The task is to find, among 13 crystals that contain cadmium, a crystal with a Young's modulus of 204.15 GPa, to within 4.00 GPa. Each candidate is calculated separately with PBEsol in the unnamed code.

Previous calculations provide the volume per atom of each candidate. The table lists them.

```
candidate           volume per atom (Å³)
Cd3HgTe3S (Pmm2)                    31.7
Zn2Cd2TeS3 (R3m)                    23.9
Mg2ZnCdO4 (P3m1)                    12.9
K4CdP2 (R-3m)                       35.1
CdPb3Te2Se2 (R3m)                   29.1
Al4CdAs4Se (R3m)                    23.7
CsCd4P3 (R-3m)                      25.3
MgCdSe2 (P-3m1)                     21.5
Lu2CdSiO6 (R-3)                     11.5
CdGeAs2 (I-42d)                     25.0
Mg2ZnCdO4 (P4/mmm)                  10.6
MgCd2Hg3S6 (Cm)                     24.6
Cd2TeSe (P2)                        27.3
```

For crystals that contain cadmium, earlier results link a larger volume per atom to a lower Young's modulus in most cases. The choice of candidates follows this rule. The search begins with CdGeAs2, which gives 74.41 GPa. The result falls short of the target. We pick a crystal with a smaller volume per atom, Lu2CdSiO6 at 11.5 Å³, and obtain 147.32 GPa. Since the value is below the target, the next choice is Mg2ZnCdO4 (P4/mmm), whose volume per atom is smaller at 10.6 Å³. The result is 204.32 GPa. This is the crystal the search was looking for.